Finding the biaxial strain in the (001) plane that gives Mg5Cd2O7 (I4/mmm) a target minimum direct gap

For Mg5Cd2O7 (I4/mmm), we look for the biaxial strain in the (001) plane at which the minimum direct gap comes to 2.57 eV within 0.02 eV. All runs use PBE and are done in Quantum ESPRESSO. Runs can be done at -3, -1.5, 0, +1.5 and +3 %, but not at any setting in between or beyond.

We start at 0 % and get 2.38 eV. The value is below the target, but one run alone cannot tell us which way to move. A second run at +1.5 % gives 2.29 eV. Drawing a straight line through the last two points puts the target near −3.2 %, so we run at −3 %, the closest setting available, and get 2.58 eV. This lies within the tolerance, and we stop here after three runs.